### The minimum direct gap of Ba2YCu5S6 (C2/m) as a function of biaxial strain in the (100) plane: locating the target

This part of the work searches over biaxial strain in the (100) plane for Ba2YCu5S6 (C2/m) until its minimum direct gap matches 1.15 eV to within 0.01 eV, using PBE calculations in VASP. For now, the set of settings we can run is limited to -1.5, -0.75, 0, +0.75 and +1.5 %.

The first run, at 0 %, gives 1.10 eV. Too low so far. To see which way the value moves, we ran a second point at +0.75 % and got 1.13 eV. A straight line through the last two runs reaches the target at about +1.25 %. The nearest setting we can use is +1.5 %, which gives 1.15 eV. This is close enough to the target of 1.15 eV, and we stop after three runs.